**Searching films that contain bismuth for a target ionisation energy**

Among 15 films that contain bismuth, we seek one whose ionisation energy is 4.427 eV, to within 0.060 eV. Runs in VASP 6.6.1 with PBE give the ionisation energy candidate by candidate. Earlier calculations supply the band gaps listed here for all candidates.

```
candidate             crystal structure                     film  band gap (eV)
NaBiTeSe(11-20)                     R3m                    8.7 Å          1.387
Na6BiSb(11-20)                    P-6m2                    5.4 Å          0.400
BaHfBiSb(11-20)                     R3m                    4.4 Å          0.798
Bi2TeO2(101)                     I4/mmm                    3.8 Å          0.946
AlGaBiSb(11-20)                       –   9 Å, Bi at the surface          0.569
KBiS2(11-20)                       R-3m                    8.3 Å          2.075
Zr2Rh2BiSb(11-20)                   R3m                    9.0 Å          0.221
Bi2SO2(101)                      I4/mmm                    3.7 Å          1.824
CdBiS2Br(110)                      C2/m                    7.8 Å          2.002
ZnHgBiBr(11-20)                    P3m1                    7.0 Å          0.658
Bi2Se3(100)                        Pnma                   17.5 Å          0.961
CaMg2Bi2(0001)                    P-3m1                   22.8 Å          0.460
Ga5Bi2Sb3(110)                        –  11 Å, Bi at the surface          0.308
GaInBiAs(11-20)                     R3m                    8.9 Å          0.488
Al2Ga2BiSb2As(11-20)                  –   9 Å, As at the surface          0.679
```

Earlier results for films that contain bismuth show a trend: the band gaps and ionisation energies mostly rise together. This trend steers the choice of the next candidate.

We start with CdBiS2Br(110). Its ionisation energy comes out as 6.189 eV. Since the value is too high, we choose GaInBiAs(11-20), whose band gap is smaller at 0.488 eV. Its result is 4.431 eV. That is within the tolerance, so this crystal is the one sought. The search stops here.